The question for Cd2SeS (P3m1) is at which share of S replaced by Te its mean nearest-neighbour distance reaches 2.55 Å, within 0.01 Å. We answer it with Stillinger-Weber calculations in LAMMPS. Only the settings 0, 25, 50, 75 and 100 % are available for runs.

The search begins at 25 %, with a result of 2.58 Å. The value is above the target. With only one point we cannot yet see the direction, so the next run was at 75 %, giving 2.62 Å.

The last step went the wrong way, so the next run is at 0 %, on the other side. It gives 2.55 Å. That meets the target of 2.55 Å within the tolerance, which ends the search after three runs.

The following table gives every run from this report, listed in the order in which it was done.

| share replaced (%) | mean nearest-neighbour distance (Å) |
|---|---|
| 25 | 2.58 |
| 75 | 2.62 |
| 0 | 2.55 |